### Looking among crystals of 5 elements for one with the wanted formation energy

We want to find, among 9 crystals of 5 elements, one with a formation energy of −0.6844 eV/atom, give or take 0.1000 eV/atom. I calculate the formation energy with PBE in SIESTA 5.4.2 for one candidate after the other. The table below lists the volume per atom for each candidate, taken from earlier calculations.

```
candidate             volume per atom (Å³)
Zn4AsPH2O10 (P1)                    11.419
HfTiNbVO8 (Cm)                      12.751
Hf2Si2GeSnN8 (Pm)                   14.231
BaZrHfSnO6 (Fmm2)                   14.914
Ba2Ca2LiMg3Zn4 (Pm)                 25.600
Co4Ni2PtIrSi8 (Cm)                  12.785
NiCuAg2Au4Sn4 (C2/m)                19.897
Hf2Ti4SiGeO16 (I222)                11.925
MgZnGaCuS4 (I-4)                    20.768
```

The choice was guided by earlier results for crystals of 5 elements, where those with a larger volume per atom mostly had a higher formation energy. First came BaZrHfSnO6. Its formation energy came out at −3.0451 eV/atom. The result lies below the target. The next candidate was Ba2Ca2LiMg3Zn4, with a larger volume per atom of 25.600 Å³, and it gave −0.1167 eV/atom. The result lies above the target. The next candidate was MgZnGaCuS4, with a smaller volume per atom of 20.768 Å³, and it gave −0.8612 eV/atom. The short version is that the search found nothing. Its guiding rule and the values we have so far point to a volume per atom between 20.768 Å³ and 25.600 Å³ for the crystal we are after. Among the candidates still untried, none has a value in that interval. Of everything we computed, MgZnGaCuS4 was nearest, at −0.8612 eV/atom.